We determine the strain along [110] under uniaxial stress for which the volume per atom of CuSe (P4/nmm) equals 18.91 Å³ within 0.01 Å³, and we do so by running r2SCAN+rVV10 calculations in VASP. We can only run the calculations at -0.8, 0, +0.8 and +1.6 %.

The search starts at 0 %, where the result is 18.86 Å³. So far the result is too low. We know that stretching a crystal usually gives it more volume. This points to +1.6 %, which yields 18.97 Å³. A straight line through the last two runs reaches the target at about +0.73 %. The nearest available setting is +0.8 %, which gives 18.91 Å³. Since the value is within the tolerance, the search ends.